### Searching among crystals that contain strontium for a chosen minimum direct gap

The target is a minimum direct gap of 0.62 eV, with a tolerance of 0.10 eV, and the candidates are 9 crystals that contain strontium. Their minimum direct gap is calculated one by one with WC in GPAW. The crystal structures used here had been relaxed beforehand with r2SCAN. The mean atomic mass of every candidate is already known and is listed in the following table.

| candidate | mean atomic mass (u) |
|---|---|
| SrTi2PbO6 (Amm2) | 49 |
| SrCaTaGaO6 (I-4) | 47 |
| SrMg2AsP (P4mm) | 48 |
| Sr2TaAlO6 (P4/mmm) | 48 |
| SrCdSn2P4 (I-4) | 70 |
| Sr2ZnP2 (I4/mmm) | 61 |
| Sr2ZnN2 (I4/mmm) | 54 |
| Ba3SrZr2O8 (Amm2) | 58 |
| SrCaTi2O6 (Amm2) | 32 |

Among crystals that contain strontium, earlier results show that those with a higher mean atomic mass mostly have a smaller minimum direct gap. This trend guided the choice of candidates.

For SrTi2PbO6, the first candidate, the minimum direct gap is 2.58 eV. The value exceeds the target, and the search therefore moves to a higher mean atomic mass. For SrCdSn2P4, with a mean atomic mass of 70 u, the result is 0.21 eV. A linear estimate from the two most recent results places the target near a mean atomic mass of 66 u. Among the crystals left, Sr2ZnP2, with 61 u, is closest and yields 0.91 eV. Within the three runs that were made, no crystal reached the target. The remaining window for the mean atomic mass, bounded by 61 u below and 70 u above, follows from the results and from the rule that directed the search, and none of the untried candidates lies inside it. The nearest value obtained was that of Sr2ZnP2, 0.91 eV.